Task for Ga2AsP (P3m1): tune the pressure until the density hits 4.951 g/cm³, within 0.010 g/cm³. All runs use PBEsol in VASP. The setup allows runs at 0, 1.5, 3 and 4.5 GPa and at no other settings.

Starting point 0 GPa. Result: 4.776 g/cm³. We know that pressure raises the density. With the value too low, the next setting is 1.5 GPa, and it returns 4.866 g/cm³.

Drawing a straight line through the last two points puts the target near 2.9 GPa. At 3 GPa, the nearest option, we obtain 4.951 g/cm³. This meets the target of 4.951 g/cm³, so no further runs are needed.